The task is to find, among 13 crystals that contain zinc, a crystal whose mean nearest-neighbour distance is 2.5437 Å to within 0.0300 Å. The mean nearest-neighbour distance is computed with PBEsol in VASP 6.6.1, one crystal after another. The following table gives the known mean atomic mass of each candidate.

```
candidate   structure  mean atomic mass (u)
MgZn5Te6         P3m1                    93
CaZn2O3          P3m1                    36
Mg3Zn2HgO6         C2                    42
Zn2HgO3            R3                    63
VZnNi            Imm2                    58
ZnCdO2          P-4m2                    52
ZnNiO2             Cm                    39
Zn6Te3SeS2       P31m                    77
MgZn2CdS4       I-42m                    49
ZnAlPd4        Pmn2_1                    86
Zn4SiGe3N8         P1                    39
Zn3Pb3SeS5       P3m1                    88
MnZnC2O6          R-3                    24
```

Previous results for crystals that contain zinc indicate that the mean nearest-neighbour distance is mostly larger when the mean atomic mass is higher. That helps us choose among the candidates.

Starting with Zn4SiGe3N8, we find a mean nearest-neighbour distance of 1.8650 Å. The result is below target, so ZnAlPd4, with a higher mean atomic mass of 86 u, is next. It gives 2.5495 Å. That makes it the crystal we set out to find.